This search looks among 11 crystals of space group Pm-3m that contain chlorine for a Debye temperature of 147.20 K within 8.00 K. Each candidate is calculated in turn with PBE in GPAW. From earlier calculations, volume per atom is already known for each candidate:

```
candidate  volume per atom (Å³)
Li4BrCl3                 18.032
Li4Br3Cl                 20.011
Cu4Br3Cl                 19.232
CsK3Cl4                  35.812
Na4I3Cl                  32.295
Na4Cl3F                  20.997
Na4ClF3                  16.077
Na4BrCl3                 24.111
Ag4I3Cl                  27.693
K4I3Cl                   43.050
Na4Br3Cl                 26.392
```

Guiding the choice is a rule from earlier results for crystals of space group Pm-3m that contain chlorine: as volume per atom rises, Debye temperature mostly falls.

Starting with Na4Cl3F, the calculation gives 325.98 K.

Since the result is too high, CsK3Cl4 is chosen next for its larger volume per atom of 35.812 Å³, and it gives 189.34 K.

Next, K4I3Cl is chosen, since its volume per atom of 43.050 Å³ lies nearest to the 40.381 Å³ given by a straight line through the last two results. It gives 142.81 K.

Being within the tolerance, this crystal concludes the search.